Which of these 10 crystals that contain strontium comes to a maximum zone-centre phonon frequency without LO shift of 360.67 cm⁻¹ within 20.00 cm⁻¹? Candidates are taken one at a time, with PBEsol calculations in VASP 6.6.1.

The mean nearest-neighbour distance of each candidate is known from earlier calculations:

| candidate | mean nearest-neighbour distance (Å) |
|---|---|
| SrCaF4 (R-3m) | 2.38 |
| SrMg2Al (P4/mmm) | 3.14 |
| NaSrP (half-Heusler) | 3.02 |
| SrLi2Ta2O7 (I4/mmm) | 2.03 |
| SrTiO3 (Amm2) | 2.07 |
| SrP2C (R-3m) | 2.00 |
| SrAgSF (P4/nmm) | 2.55 |
| Sr2HfO4 (I4/mmm) | 2.15 |
| SrRu2As2 (I4/mmm) | 2.59 |
| SrLi4Se2I2 (P4/mmm) | 2.68 |

Previous results suggest that, for crystals that contain strontium, the maximum zone-centre phonon frequency without LO shift is mostly lower where the mean nearest-neighbour distance is larger. Candidates are picked with this in mind. The first candidate is SrAgSF, and its maximum zone-centre phonon frequency without LO shift comes out as 310.64 cm⁻¹. Since that is too low, SrCaF4 is run next for its smaller mean nearest-neighbour distance (2.38 Å). It gives 324.21 cm⁻¹. As the result is below the target, the next candidate should have a smaller mean nearest-neighbour distance. Sr2HfO4, at 2.15 Å, comes out at 623.79 cm⁻¹. Stopping here. The target was 360.67 cm⁻¹, and the results together with the guiding rule put the mean nearest-neighbour distance between 2.15 Å and 2.38 Å. No candidate still to be tried falls within that window. The nearest we got was SrCaF4's value of 324.21 cm⁻¹.